Choice of biaxial strain in the (001) plane for a target electronic permittivity of AuBr (P4_2/ncm)

Target: an electronic permittivity of 6.329 for AuBr (P4_2/ncm), within 0.040. The biaxial strain in the (001) plane is varied, and each run is calculated with PBE+D3(BJ) in VASP. Results can be obtained for -2.4, -1.2, 0, +1.2 and +2.4 %, but not for intermediate or other settings.

We start at +2.4 % and obtain 5.958. With the value of the first run too low at the extreme setting, the search can proceed in one direction only. It continues with +1.2 %, giving 6.133.

A linear estimate from the last two runs gives about −0.1 %. The closest setting available is 0 %, which yields 6.323. The result is within tolerance, which ends the search after three runs.